Using rVV10 in the unnamed plane-wave code, the substitution energy is calculated for one candidate after another, in order to find which of 16 tellurium-doped crystals reaches 0.67 eV within 0.06 eV.

The values of distance to the site's neighbours from earlier calculations are collected in the following table.

| candidate | crystal structure | defect | mean distance to neighbours (Å) |
|---|---|---|---|
| Al3Ga5Se4S4 | P3m1 | Te-doped, cell of 48 atoms | 2.6749 |
| NbMoS4 | Cm | Te-doped, cell of 36 atoms | 2.7743 |
| ReW3SeS7 | P3m1 | Te-doped, cell of 36 atoms | 2.7557 |
| GeSe | Pnma | Te-doped, cell of 32 atoms | 2.8813 |
| CrCuBr4 | P2/m | Te-doped, cell of 24 atoms | 2.6173 |
| WS2 | P6_3/mmc | Te-doped, cell of 24 atoms | 2.5965 |
| NbWSeS3 | Cm | Te-doped, cell of 24 atoms | 2.7944 |
| TaSe2 | P6_3/mmc | Te-doped, cell of 36 atoms | 2.8215 |
| Bi4Se3 | R-3m | Te-doped, cell of 28 atoms | 3.1051 |
| HfTiSe2S2 | P3m1 | Te-doped, cell of 24 atoms | 2.8882 |
| Ga3Se2S | P3m1 | Te-doped, cell of 36 atoms | 2.6615 |
| GeS2 | P4_2/nmc | Te-doped, cell of 24 atoms | 2.6042 |
| InSbS | C2/m | Te-doped, cell of 36 atoms | 2.9175 |
| Sb8Se3 | R-3m | Te-doped, cell of 33 atoms | 3.0593 |
| Hf2TiTaSe8 | C2/m | Te-doped, cell of 36 atoms | 2.8627 |
| SiS2 | CdI2 type | Te-doped, cell of 72 atoms | 2.6423 |

Among tellurium-doped crystals, the substitution energy has in earlier results mostly fallen as the distance to the site's neighbours rises, and the search is guided accordingly.

Starting with Te-doped GeSe, the calculated substitution energy is 1.43 eV.

As the value exceeds the target, the next candidate should have a larger distance to the site's neighbours. This is Te-doped InSbS, at 2.9175 Å, which gives 0.72 eV.

As this agrees with the target value of 0.67 eV within the tolerance, this crystal is the one sought.